Using PBE+D3(BJ) in CP2K, we look for the biaxial strain in the (001) plane that brings the mean nearest-neighbour distance of Ga2SbAs (P-4m2) to 2.551 Å, within 0.001 Å. The set of allowed settings is limited to 0, +1, +2 and +3 %.

A first calculation at +3 % yields 2.567 Å. At this point the value is too high. It is known that stretching a crystal usually moves its atoms apart, so the search moves to +2 %. The result there is 2.557 Å.

If we draw a straight line through the last two results, it meets the target at roughly +1.4 %. We use the closest setting, +1 %, and obtain 2.551 Å. This is within the tolerance, so the search ends after three runs.

The runs discussed above are gathered in the following table, listed in the order they were carried out.

```
strain (%)  mean nearest-neighbour distance (Å)
3                                         2.567
2                                         2.557
1                                         2.551
```